### Determination of the biaxial strain in the (100) plane at which SrCrO2 (P4/mmm) attains a specified maximum atomic spin moment

At which biaxial strain in the (100) plane does the maximum atomic spin moment of SrCrO2 (P4/mmm) come to 2.70 μB, to within 0.01 μB? This is answered here by PBEsol calculations using GPAW. Only the settings -1, 0, +1 and +2 % can be used for runs.

Starting at +1 %, the calculation yields 2.67 μB. This is too low. Since one run does not show which direction to take, a second run is made at -1 %, giving 2.62 μB.

A straight line through the last two runs reaches the target at about +2.2 %. The nearest available setting, +2 %, gives 2.70 μB. Agreement with the target within the tolerance is reached, and the search is closed, three runs having been made.

All runs are summarised in the following table, in chronological order.

```
strain (%)  max. spin moment of an atom (μB)
1                                       2.67
-1                                      2.62
2                                       2.70
```